Among 12 crystals of three elements, find one with a band gap of 0.6 eV (tolerance 0.1 eV). Calculations: LDA in GPAW 26.7.0 with local orbitals, one candidate per run. Relaxation was done separately, with PBEsol.

The mean atomic mass is already known for each candidate:

```
candidate     structure  mean atomic mass (u)
Cd4TeSe3             Cm                 101.8
TiSiO4             Cmmm                  23.3
ZnBeS2             P3m1                  34.6
NaNO3              R-3c                  17.0
Cd4Te3Se             Cm                 113.9
Ga2Si2O7           C2/m                  28.0
YTiGa            P4/nmm                  68.8
BeHgS2             P3m1                  68.4
Ga2InP3            P3m1                  57.9
NaSe3N             R-3c                  54.8
ZnPbSe2            P3m1                 107.6
ScAuSi     half-Heusler                  90.0
```

Among crystals of three elements, those with a higher mean atomic mass have mostly had a smaller band gap in earlier results. That guides which candidate to try.

The first candidate is ScAuSi, with a band gap of 0.4 eV. Fell short. Next, YTiGa, whose mean atomic mass is lower at 68.8 u, gives 0.0 eV. That went against the rule of thumb: YTiGa is further from the target, so more than the mean atomic mass matters. As the value fell short of the target, Ga2InP3, whose mean atomic mass is lower at 57.9 u, was calculated next and gave 0.8 eV. Above the target. A higher mean atomic mass is tried with BeHgS2 (68.4 u), which gives 0.6 eV. So this one matches 0.6 eV, and the search ends here.